### Searching crystals of space group C2/m for a given minimum direct gap

The goal is to find, among 9 crystals of space group C2/m, a crystal whose minimum direct gap is 1.17 eV to within 0.10 eV. The minimum direct gap was computed with GLLB-SC in GPAW, candidate by candidate. Structural relaxation was done separately, with rev-vdW-DF2, before any of these values were calculated. The table lists the mean atomic mass of each candidate, which was known beforehand:

| candidate | mean atomic mass (u) |
|---|---|
| GeSnSb4Te8 | 121 |
| CdSnBr4 | 92 |
| ZnGeO2 | 43 |
| WMoTe3Se | 124 |
| Sn2OF2 | 58 |
| PtSn3Se8 | 99 |
| GeSn3O4 | 62 |
| GeSnBi4S8 | 92 |
| PbSnS2 | 98 |

For crystals of space group C2/m, earlier results suggest that those with a higher mean atomic mass mostly have a smaller minimum direct gap. That helps narrow down which candidate to try. I started with ZnGeO2, which gives 2.50 eV. Since the result is above the target, I picked a crystal with a higher mean atomic mass, GeSn3O4 with 62 u, and got 3.22 eV. GeSn3O4 went in the opposite direction to what the mean atomic mass suggested, so the mean atomic mass is only a rough guide. Since the result is above the target, I picked a crystal with a higher mean atomic mass, PtSn3Se8 with 99 u, and got 1.27 eV. This crystal fits 1.17 eV, which means the search is over after three runs.